**A crystal with a chosen minimum direct gap among crystals of space group P2_1/m that contain sulfur**

Among 9 crystals of space group P2_1/m that contain sulfur, one with a minimum direct gap of 0.563 eV is sought. The tolerance is 0.100 eV. Candidates are calculated one after the other with PBEsol in Quantum ESPRESSO. The table below shows the mean nearest-neighbour distance for each candidate. These values come from earlier calculations.

| candidate | mean nearest-neighbour distance (Å) |
|---|---|
| ZrTiS4 | 2.47 |
| NaHS | 1.78 |
| KHS | 1.87 |
| PbSO3 | 1.75 |
| BaSO3 | 1.78 |
| HfTiS4 | 2.47 |
| ZrHfS4 | 2.55 |
| TaVS5 | 2.18 |
| BaCSNCl | 1.99 |

Among crystals of space group P2_1/m that contain sulfur, a larger mean nearest-neighbour distance mostly goes with a smaller minimum direct gap. Earlier results show this. The choice of candidate follows from it.

1. The opening candidate is TaVS5, with a result of 0.858 eV.
2. This lies above the target. The search moves to a larger mean nearest-neighbour distance. The candidate is HfTiS4 (2.47 Å), and it gives 0.607 eV.

The match is found. The search ends here, after two runs.